Using GFN1-xTB in tblite 0.8.0, we look for the biaxial strain in the (0001) plane at which the volume per atom of Si6GeSn2C7 (P3m1) equals 13.33 Å³ to within 0.02 Å³. For this question the available settings are 0, +0.8, +1.6 and +2.4 %. Intermediate values cannot be run.

Our starting point is 0 %, which gives 12.86 Å³. The result so far is too low, and stretching a crystal usually gives it more volume. On that basis the search continues with +1.6 %, which returns 13.17 Å³. Following a straight line through the last two runs leads to roughly +2.43 %. The closest available setting, +2.4 %, yields 13.33 Å³. This meets the target of 13.33 Å³ within the tolerance, so no further runs are needed.